Which of the crystals that contain antimony meets a set estimated Vickers hardness

Which of 12 crystals that contain antimony has an estimated Vickers hardness of 3.94 GPa, within 0.07 GPa? We calculate the estimated Vickers hardness one candidate at a time with LDA in VASP. Below, each candidate is listed with its volume per atom from earlier calculations.

```
candidate      structure  volume per atom (Å³)
Al5SbAs2P2         I-4m2                  22.6
Al2In2SbAs3           Pm                  26.2
GaBSbP              P3m1                  18.6
Ga3InSbP3            R3m                  22.8
Al3SbAsP            Imm2                  23.6
Ga2In2SbAs3         Amm2                  26.2
GaIn3SbP3            R3m                  25.5
Al2SbAs            P-4m2                  25.5
AlSb         zinc blende                  28.8
GaAlSb2            P-4m2                  28.3
Ga4Sb2AsP            I-4                  24.0
AlGaIn2Sb4          Pmm2                  30.9
```

Among crystals that contain antimony, a larger volume per atom has mostly gone with a lower estimated Vickers hardness in earlier results, and the search uses this as a guide. We start with Ga3InSbP3, which gives 6.15 GPa. The value lies above the target. Next is Al2In2SbAs3, whose volume per atom of 26.2 Å³ is larger, and it gives 4.74 GPa. The linear estimate from the last two results is a volume per atom of about 28.1 Å³. GaAlSb2, with 28.3 Å³, is nearest among those left and gives 4.74 GPa. With the result too high, we turn to AlGaIn2Sb4, which has a larger volume per atom (30.9 Å³). Result: 3.90 GPa. Here the search ends, since this is the crystal that was looked for.